The task is to find, among 11 crystals of space group C222, one with a formation energy of -1.76 eV/atom to within 0.10 eV/atom. Candidates are calculated one by one with LDA in VASP.

Each candidate's mean atomic mass, known beforehand, is given in the table below.

```
candidate   mean atomic mass (u)
Ge2SnO6                    40.00
AgAuSn8                   125.45
HfSi2O6                    36.74
TiSi2O6                    22.23
ZrSi2O6                    27.04
Si4Ge6SnPb                 72.84
Mg3Cu2Ag3                  65.45
W2MoGe6                    99.93
Nb8CN5                     58.95
NbW2Si6                    69.90
Ta4Al11Ni                  67.46
```

Among crystals of space group C222, a higher mean atomic mass has mostly gone with a higher formation energy in earlier results, and the choice is guided by this.

The first candidate is Nb8CN5, with a formation energy of -1.26 eV/atom. The result exceeds the target. The next candidate is therefore Ge2SnO6, whose mean atomic mass is lower at 40.00 u, and it yields -1.73 eV/atom. That result is within the tolerance, and this crystal is therefore the one sought.